Among 9 crystals of space group I-42m, I wanted to find one with a formation energy of −2.139 eV/atom, allowing 0.100 eV/atom. Rather than calculating all of them, I computed the formation energy with PBEsol in GPAW for one candidate after another. The following table shows the mean atomic mass for each candidate, known in advance.

```
candidate   mean atomic mass (u)
SrCaNb2O6                   41.0
MgAl2Se4                    56.3
K2CdSiS4                    43.4
LiAlCd2Te4                  96.1
SrTi2PbO6                   48.7
NiSi3P4                     33.4
K2AlInTe4                   91.3
TiMnIn2Te4                 105.4
Ga3InTe4                   104.3
```

My choice is guided by earlier results for crystals of space group I-42m, in which those with a higher mean atomic mass mostly also show a higher formation energy.

1. The search starts with SrCaNb2O6. Its formation energy is −2.910 eV/atom.
2. This is too low, so I turned to a crystal with a higher mean atomic mass: MgAl2Se4, whose mean atomic mass is 56.3 u. It gives −0.931 eV/atom.
3. On a linear estimate, the target corresponds to a mean atomic mass of about 47.0 u. Among the candidates not yet tried, SrTi2PbO6 is closest with 48.7 u. Its result is −2.793 eV/atom.

The search therefore ends without a match. Taken together with the rule I followed in choosing candidates, the results so far place the wanted crystal at a mean atomic mass between 48.7 u and 56.3 u, yet none of the candidates I have not tried falls in that interval. The nearest result came from SrTi2PbO6, at −2.793 eV/atom.